### Finding the biaxial strain in the (0001) plane that gives GaIn3TeSe3 (P3m1) the density I want

The question is at which biaxial strain in the (0001) plane the density of GaIn3TeSe3 (P3m1) reaches 5.335 g/cm³, within 0.010 g/cm³, and PBE+D3(BJ) calculations in VASP are used to find it. Runs are only possible at -1.2, 0, +1.2 and +2.4 %, so the answer has to come from one of those settings.

A first calculation at 0 % comes out at 5.488 g/cm³.

The value so far is too high, and since stretching a crystal usually lowers its density, the next setting to try is +2.4 %, which gives 5.340 g/cm³. This is close enough to the target of 5.335 g/cm³, and the search ends after two runs.